**Screening crystals of space group P-4m2 that contain lead by lattice parameter a**

Which of 11 crystals of space group P-4m2 that contain lead has a lattice parameter a of 4.62 Å, to within 0.04 Å? We calculate the lattice parameter a one candidate at a time with PBEsol in Quantum ESPRESSO.

Each candidate's mean atomic mass is available in advance, as listed below.

```
candidate  mean atomic mass (u)
SnPb2C                      136
GeSn2Pb4C                   144
GePbC2                       76
LiAuPbN2                     88
LiAgPbN2                     70
ZnPbS2                       84
GeSnPb2                     151
CdPbS2                       96
HgPbSe2                     141
LiCuPbN2                     61
SnPbC2                       87
```

Earlier results for crystals of space group P-4m2 that contain lead show that those with a higher mean atomic mass mostly have a larger lattice parameter a. This guides the choice of candidates. The first candidate is SnPbC2, and its lattice parameter a comes out as 3.65 Å. Too low, so we pick a higher mean atomic mass. For GeSn2Pb4C, with 144 u, we get 4.32 Å. The result is below the target. Next is GeSnPb2, with a higher mean atomic mass of 151 u, which gives 4.62 Å. This crystal is the one we were looking for.